The aim is to find, among 12 point defects in crystals that contain nitrogen, a crystal whose maximum gap near the Fermi level is 0.44 eV within 0.10 eV. Each candidate is calculated in turn with PBE in VASP. Each candidate's distance to the site's neighbours is known from earlier calculations and appears in the following table.

| candidate | crystal structure | defect | mean distance to neighbours (Å) |
|---|---|---|---|
| Al5GaN6 | P31m | Mg-doped, cell of 36 atoms | 2.048 |
| Ga3AlN4 | Pm | 16.7% Sn | 2.133 |
| Y2Sc3In2N7 | Imm2 | Zr-doped, cell of 28 atoms | 2.277 |
| Ca3SbN | Pm-3m | Te-doped, cell of 35 atoms | 3.490 |
| NaNO3 | R-3c | Hg-doped, cell of 40 atoms | 2.661 |
| Sc3Al2N5 | R-3m | Cd-doped, cell of 40 atoms | 2.284 |
| AlGa2N3 | R3 | Ge-doped, cell of 24 atoms | 1.950 |
| Al2Ga3InN6 | P3m1 | 5.56% C | 2.069 |
| Sc4AlN5 | R-3m | Sn-doped, cell of 40 atoms | 2.213 |
| GaAlN2 | P3m1 | 8.33% Zn | 2.022 |
| BaSi6N8 | Imm2 | S-doped, cell of 30 atoms | 2.122 |
| MgSiN2 | Pna2_1 | 12.5% O | 1.828 |

Earlier results for point defects in crystals that contain nitrogen link distance to the site's neighbours and maximum gap near the Fermi level: where the distance to the site's neighbours is larger, the maximum gap near the Fermi level is mostly smaller. This rule guides the search. The search starts with Zr-doped Y2Sc3In2N7, which gives 0.76 eV. Too high, so the search moves to a larger distance to the site's neighbours. Cd-doped Sc3Al2N5, at 2.284 Å, gives 0.45 eV. It is therefore the crystal that was sought, and no further candidates need checking.